This search looks for the biaxial strain in the (0001) plane that brings the minimum direct gap of BN (P6_3/mmc) to 3.42 eV (tolerance 0.01 eV). Calculations use rVV10 in the unnamed code. The available settings are limited to 0, +1.2, +2.4 and +3.6 %, and the answer must be sought among these.

We started at 0 % and got 3.61 eV. Since the first run already used an extreme setting and its value was too high, the search can only move one way. +1.2 % is next and gives 3.52 eV. From a straight line through the two latest results, the target should be near +2.5 %. At +2.4 %, the closest option, the result is 3.42 eV. This falls within the tolerance of the target, and the search ends after three runs.